**Search over biaxial strain in the (001) plane for a prescribed volume per atom of Fe4CoNiPt2 (Cm)**

The aim is to find the biaxial strain in the (001) plane at which the volume per atom of Fe4CoNiPt2 (Cm) reaches 12.086 Å³, within 0.010 Å³. This is determined by calculations with PBEsol in the unnamed plane-wave code. Runs can be carried out at -2.25, -1.5, -0.75 and 0 % only.

The first run, at 0 %, gives 12.163 Å³. With the value too high, the relation that stretching a crystal usually gives it more volume determines the side on which to continue. The run at −0.75 % returns 12.093 Å³. This value agrees with the target of 12.086 Å³ within the tolerance, so no further run is required.